Task: find the thickness of a film with (110) faces at which the minimum direct gap of AlN (zinc blende) reaches 2.89 eV, within 0.04 eV. Calculations with PBE+D3(BJ) in Quantum ESPRESSO 7.5 answer this. Before the calculations, each structure was relaxed with r2SCAN. Runs are possible only at 4.6, 6.2, 7.7 and 9.3 Å.

Run 1 is at 6.2 Å: 2.73 eV.

This is too low, and one run does not show which direction raises it. A second run at 9.3 Å gives 2.92 eV.

The target is met within the tolerance, which ends the search.